### Tuning the density of AlBN2 (Pmm2) by pressure

Which pressure gives AlBN2 (Pmm2) a density of 2.68 g/cm³, within 0.02 g/cm³? Runs with r2SCAN+rVV10 in VASP settle it. The search is limited to 0, 2, 4, 6 and 8 GPa, as runs at other settings are not possible.

At 0 GPa the result is 2.54 g/cm³. The value so far is too low. Since pressure raises the density, the next setting is 4 GPa. It gives 2.76 g/cm³.

A linear estimate from the last two runs puts the target near 2.5 GPa. The closest setting, 2 GPa, gives 2.67 g/cm³. Close enough to the target. Search finished after three runs.

Below are the runs in sequence, as described above.

```
pressure (GPa),density (g/cm³)
0,2.54
4,2.76
2,2.67
```